### Searching films with (100) faces for a target density of states near the Fermi level

Which of these 13 films with (100) faces has a density of states near the Fermi level of 0.58 states/eV per atom, within 0.04 states/eV per atom? I calculate the density of states near the Fermi level one candidate at a time, with PBE in Quantum ESPRESSO 7.5. Each candidate's mean nearest-neighbour distance, taken from earlier calculations, is shown below.

| candidate | crystal structure | film | mean nearest-neighbour distance (Å) |
|---|---|---|---|
| WMoSi4(100) | C2/m | 3.9 Å | 2.5091 |
| NbMo(100) | Cmmm | 9.7 Å | 2.7042 |
| Co3NiCu2(100) | C2/m | 8.3 Å | 2.4523 |
| Sn(100) | I4_1/amd | 11.9 Å | 3.0087 |
| Ni3Pt2(100) | – | 8 Å, Pt at the surface | 2.5557 |
| LaPd2As2(100) | I4/mmm | 6.5 Å | 2.6501 |
| TiGa3(100) | I4/mmm | 5.7 Å | 2.7088 |
| Co6Pd(100) | C2/m | 4.2 Å | 2.3954 |
| Li2NiAuO4(100) | I-4m2 | 10.8 Å | 1.9813 |
| Ti2NbN3(100) | C2/m | 19.4 Å | 2.0989 |
| VCoNiSi6(100) | I4mm | 3.6 Å | 2.3493 |
| B3AsN2(100) | C2/m | 5.4 Å | 1.5983 |
| HfTiN(100) | Pmn2_1 | 7.9 Å | 2.0644 |

Among films with (100) faces, a larger mean nearest-neighbour distance has mostly gone with a higher density of states near the Fermi level in earlier results. This guides my choice.

B3AsN2(100) comes first. It gives 0.08 states/eV per atom.

That is below the target. Next is Li2NiAuO4(100), with a larger mean nearest-neighbour distance of 1.9813 Å. Result: 0.34 states/eV per atom.

The last two results, joined by a straight line, point to a mean nearest-neighbour distance of about 2.3348 Å. I pick VCoNiSi6(100), at 2.3493 Å, and get 0.50 states/eV per atom.

A linear estimate gives a mean nearest-neighbour distance of about 2.5333 Å. Among the remaining candidates, Ni3Pt2(100) is closest with 2.5557 Å. It gives 1.66 states/eV per atom.

Linear estimate: the target lies near a mean nearest-neighbour distance of 2.3635 Å. The closest remaining candidate is Co6Pd(100) (2.3954 Å), which gives 1.05 states/eV per atom.

The search did not find the crystal. I expect its mean nearest-neighbour distance to be between 2.3493 Å and 2.3954 Å, given the results so far and the rule that guided the search. No untried candidate lies in that window. The nearest was VCoNiSi6(100), at 0.50 states/eV per atom.